# Share of In replaced by Ga needed for a chosen maximum zone-centre vibration frequency in ScIn3O6 (R3)

Goal: find the share of In replaced by Ga that gives ScIn3O6 (R3) a maximum zone-centre vibration frequency of 638.0 cm⁻¹, to within 4.0 cm⁻¹. Each run is a SevenNet-0 calculation in SevenNet. The available settings are 0, 33.3, 66.7 and 100 %. No other settings can be run.

First run: 33.3 %, giving 588.6 cm⁻¹. Below target. With only one run the direction is unclear, so we test 100 %, which gives 639.5 cm⁻¹. The result meets the tolerance. We stop here. For exactly 638.0 cm⁻¹, interpolation gives about 98.0 %.